### Setting the electron affinity of BaTe (rock salt) by thickness of a film with (110) faces

The task is to determine the thickness of a film with (110) faces that brings the electron affinity of BaTe (rock salt) to 2.72 eV within 0.03 eV. All runs use PBEsol in VASP. Calculations can be carried out for 4.9, 9.8, 14.7 and 19.7 Å only, and at no other setting.

A first calculation at 9.8 Å returns 2.59 eV. With the value too low and no direction yet known, the next setting is 14.7 Å. Result: 2.72 eV. The target of 2.72 eV is met within tolerance, and the search stops here.